We want the minimum direct gap of ZrSiO4 (I-4m2) at 3.31 eV, within 0.01 eV, and need the biaxial strain in the (001) plane that gets us there. Method: LDA, program: CP2K 2026.2. The crystal structures were relaxed beforehand with PBE. The available settings are limited to -3.6, -2.4, -1.2 and 0 %, and the answer must be sought among these.

Starting point −1.2 %, result 3.27 eV.

Below target. A second run at −3.6 % should show the direction. It gives 3.18 eV.

From a straight line through the two latest results, the target should be near −0.1 %. At 0 %, the closest option, the result is 3.33 eV.

Neither −1.2 % nor 0 % gets within the tolerance of the target, although 3.31 eV lies between their results and the two settings are neighbours. The nearer one is 0 %, with 3.33 eV. A straight line through both results crosses 3.31 eV at about −0.4 %.